At what share of S replaced by Se does the ionisation energy of Sb2S3 (single layer) reach 5.48 eV, to within 0.01 eV? This is answered with a series of PBE calculations in VASP. Runs are possible at 0, 50, 83.3 and 100 % and at no other setting.

Starting at 50 % gives a value of 5.29 eV. Too low. A single run cannot indicate the direction of change, so we try 100 % next, which gives 5.21 eV. Since the result moved away from the target, 0 %, on the opposite side, is tried next and gives 5.48 eV. This meets the target of 5.48 eV within the tolerance, which concludes the search.